Selecting one of the crystals that contain zinc by its band gap

Which of 10 crystals that contain zinc has a band gap of 1.62 eV, within 0.10 eV? The band gap is calculated for one candidate at a time with HSE12 in VASP 6.6.1. All calculations start from structures relaxed with r2SCAN. The mean atomic mass of each candidate is already known:

```json
[
  {"candidate": "ZnCu2GeSe4", "structure": "I-42m", "mean atomic mass (u)": 72.6},
  {"candidate": "ZnSnAsP", "structure": "I2_12_12_1", "mean atomic mass (u)": 72.5},
  {"candidate": "ZnCu2GeTe4", "structure": "I-4", "mean atomic mass (u)": 96.9},
  {"candidate": "ZnGa2In2CuO8", "structure": "Pm", "mean atomic mass (u)": 44.7},
  {"candidate": "Zn2Cu4GeSnSe8", "structure": "Amm2", "mean atomic mass (u)": 75.5},
  {"candidate": "ZnTe", "structure": "P6_422", "mean atomic mass (u)": 96.5},
  {"candidate": "ZnHg2Te3", "structure": "I2_12_12_1", "mean atomic mass (u)": 141.6},
  {"candidate": "ZrZnCu2Se4", "structure": "I-42m", "mean atomic mass (u)": 74.9},
  {"candidate": "V2ZnO6", "structure": "C2/m", "mean atomic mass (u)": 29.3},
  {"candidate": "InGaZnO4", "structure": "R3m", "mean atomic mass (u)": 44.8}
]
```

Among crystals that contain zinc, those with a higher mean atomic mass mostly have a smaller band gap. Earlier results show this. The search uses it. First comes V2ZnO6, with a band gap of 4.09 eV. The value is too high. So the next pick is ZnTe, whose mean atomic mass is higher, at 96.5 u. It gives 1.60 eV. Its value meets the target of 1.62 eV. This is the crystal that was looked for.